Among 10 single layers, one with an effective hole mass of 0.234 mₑ (tolerance 0.030 mₑ) is sought. The effective hole mass is calculated candidate by candidate using rev-vdW-DF2 in Quantum ESPRESSO. Previously calculated values of the minimum direct gap are as follows for each candidate.

| candidate | minimum direct gap (eV) |
|---|---|
| In2BrCl | 2.5 |
| AgBiP2Se6 | 1.5 |
| AlIn2Se3 | 2.0 |
| Pb2TeSe | 0.9 |
| GeH | 1.1 |
| Al2InTlBr8 | 2.4 |
| Si3H | 1.4 |
| CdPTe3 | 0.7 |
| HfPtSe2S2 | 0.9 |
| CdPSe3 | 1.6 |

In earlier results for single layers, those with a larger minimum direct gap have mostly had a larger effective hole mass. This trend, which holds for single layers, is used to guide the choice.

The search starts with AgBiP2Se6, which gives 0.945 mₑ. As the result is too high, the search moves to a smaller minimum direct gap, choosing Pb2TeSe (0.9 eV). This gives 0.136 mₑ. Too low, so GeH is chosen next for its larger minimum direct gap of 1.1 eV. Its result is 0.095 mₑ. Against expectation, the value for GeH is further from the target, so the minimum direct gap is only part of the picture. As the result is too low, the search moves to a larger minimum direct gap, choosing Si3H (1.4 eV). This gives 0.217 mₑ. The search is complete after four runs, as this is the crystal sought.